Strain along [110] under uniaxial stress required for a target basal-plane lattice thermal conductivity at 300 K in ZrO2 (P4_2/nmc)

Target: a basal-plane lattice thermal conductivity at 300 K of 4.20 W/(m K) for ZrO2 (P4_2/nmc), within 0.10 W/(m K). Parameter: strain along [110] under uniaxial stress. Method: PBEsol in VASP. Permitted settings for the runs: 0, +1, +2 and +3 %.

A first calculation at 0 % yields 6.29 W/(m K). Run 1 was made at an extreme setting. Its result exceeds the target, which leaves the settings on one side as the only candidates. +1 % follows and yields 5.60 W/(m K). A linear estimate from the last two points puts the target near +3.0 %. The run at +3 %, the closest available setting, gives 4.19 W/(m K). The deviation from the target is within the tolerance, which ends the search.